# Strain along [010] under uniaxial stress as a control parameter for the volume per atom of TiSiO4 (C2/m)

For TiSiO4 (C2/m), the strain along [010] under uniaxial stress is sought at which the volume per atom comes to 9.756 Å³, with a tolerance of 0.010 Å³. Each run is a PET-MAD-S 1.6+D3(BJ) calculation in UPET. Calculations are available only at -1.5, 0, +1.5 and +3 %.

At 0 %, the starting point, the value is 9.802 Å³. It is known that stretching a crystal usually gives it more volume. Given a result that is too high, the search continued with -1.5 %, which gave 9.750 Å³. With this result inside the tolerance, the search is complete.